Finding the biaxial strain in the (001) plane that gives AlGaN2O8 (C2) a target minimum direct gap

At which biaxial strain in the (001) plane does the minimum direct gap of AlGaN2O8 (C2) reach 4.242 eV, within 0.008 eV? This is answered here by calculations with PBE+D3(BJ) in GPAW. All geometries had been relaxed with PBE prior to the calculations reported here. For reference, the available settings are -1.6, -0.8, 0, +0.8 and +1.6 %, and no others.

The first run, at -1.6 %, gives 4.350 eV.

A value above the target at the outermost setting leaves settings on one side only. The next, -0.8 %, yields 4.316 eV.

A linear estimate based on the two most recent runs points to about +0.94 %. Running at the nearest setting, +0.8 %, gives 4.240 eV.

The result meets the target within the tolerance, which ends the search after three runs.